**Setting the lattice parameter b of AlGaCu2O4 (P2/m) by adjusting the pressure**

This page records a search for the pressure at which the lattice parameter b of AlGaCu2O4 (P2/m) comes to 2.849 Å, with a tolerance of 0.004 Å. All runs use PBE+D3 in CP2K. The set of possible runs is fixed: 0, 2.5, 5, 7.5 and 10 GPa.

At 0 GPa, the first value obtained is 2.922 Å. The current value is too high. It is known that pressure usually shortens the lattice parameters, so 2.5 GPa is the sensible next step. The run at 2.5 GPa gives 2.903 Å. From a straight line through the last two runs, the target should lie near 9.6 GPa. A run at 10 GPa, the nearest setting on offer, gives 2.852 Å. This meets the target of 2.849 Å within the tolerance, so no further runs are needed.